For In2O3 (Pbcn), we look for the biaxial strain in the (001) plane that gives a band gap of 3.061 eV (within 0.008 eV). Calculations with PBE0@PBE in GPAW 26.7.0 will tell us. Before these calculations, each structure was relaxed with r2SCAN. Keep in mind that we cannot pick any setting we like. Runs exist for 0, +0.5, +1 and +1.5 % and nothing else.

First try: 0 %. This gives 3.121 eV. We started at the extreme setting. The value was too high. So we can only move in one direction, and +0.5 % comes next. It gives 3.092 eV. A linear estimate gives about +1.03 %. We pick +1 %, the closest available setting. The run gives 3.059 eV. This is close enough to the target of 3.061 eV. We stop here.